**In5As3P2 (Imm2): band gap against biaxial strain in the (010) plane**

We search for the biaxial strain in the (010) plane that brings the band gap of In5As3P2 (Imm2) to 0.399 eV. The tolerance is 0.009 eV. All runs use r2SCAN in the unnamed code. We can run at -1, 0, +1 and +2 %. No other settings are possible.

First run: at -1 %, the value is 0.418 eV.

The first run sat at the edge of the available settings. Its value came out too high. All remaining candidates lie on one side, and 0 % is next. It yields 0.395 eV.

This result meets the target. The search stops after two runs.

An interpolation between the runs puts exactly 0.399 eV at roughly -0.17 %.